## Target maximum zone-centre phonon frequency without LO shift of Mo2TeSe2S (single layer): scan over biaxial strain in its plane

Calculations with PBE in the unnamed code were used to find the biaxial strain in its plane giving Mo2TeSe2S (single layer) a maximum zone-centre phonon frequency without LO shift of 322.36 cm⁻¹, within 0.50 cm⁻¹. No runs were possible between or beyond the listed settings, which were 0, +0.75, +1.5 and +3 %.

The first run, at 0 %, gave 331.96 cm⁻¹. After the first run at an extreme setting gave a value that was too high, the search was limited to settings on one side. The result for +1.5 % was 327.49 cm⁻¹. A straight line through the last two runs reached the target at about +3.22 %. The nearest setting available, +3 %, gave 322.38 cm⁻¹. This was within the tolerance, and the search ended after three runs.